# Finding a target Young's modulus among crystals of three elements

Candidates are 10 crystals of three elements. Want Young's modulus at 262.7 GPa, within 10.0 GPa. PET-MAD-S 1.6 in UPET 0.3.1, one at a time. Below is the mean nearest-neighbour distance for every candidate, taken from earlier calculations.

```
candidate         mean nearest-neighbour distance (Å)
SrMgSi (P-6m2)                                   2.92
In3SbP2 (C222_1)                                 2.61
Sr2ZnP2 (I4/mmm)                                 2.53
Lu3InN4 (C2/c)                                   2.34
CaPbF4 (P2_1/m)                                  2.34
SrW2O6 (C2/m)                                    1.97
Al2GaSb3 (I-4m2)                                 2.67
B8PN7 (Cm)                                       1.58
BaSiGe (I4_1md)                                  2.71
RuWO4 (P-42_1m)                                  1.93
```

Earlier results on crystals of three elements: as the mean nearest-neighbour distance rises, the Young's modulus mostly falls. A larger mean nearest-neighbour distance usually means a lower Young's modulus. This guides which candidate to try. First candidate: SrW2O6. Young's modulus: 129.1 GPa. Under target, so smaller mean nearest-neighbour distance next. Candidate B8PN7, mean nearest-neighbour distance 1.58 Å. Result: 720.7 GPa. From the last two results, a straight line points to a mean nearest-neighbour distance of about 1.88 Å. Ran RuWO4 (1.93 Å): 259.5 GPa. The crystal we looked for is found. The search ends.